### Target static permittivity of Na2MgC2O6 (R-3): determination of the pressure

The pressure is sought at which Na2MgC2O6 (R-3) has a static permittivity of 6.37 within 0.07. Each run is a PBE calculation in the unnamed plane-wave code. Calculations are available only at 0, 2.5, 5 and 7.5 GPa.

At 0 GPa, the first result is 8.02. With the first run at an extreme setting giving too high a value, the search can continue on one side only. It continues with 5 GPa, which gives 6.51.

Moving further in the same direction, a run at 7.5 GPa gives 6.14. Between the neighbouring settings 5 GPa and 7.5 GPa, the results pass the target 6.37 without either coming within the tolerance. Setting 5 GPa comes closest, with 6.51. By linear interpolation the target would be reached at about 5.9 GPa.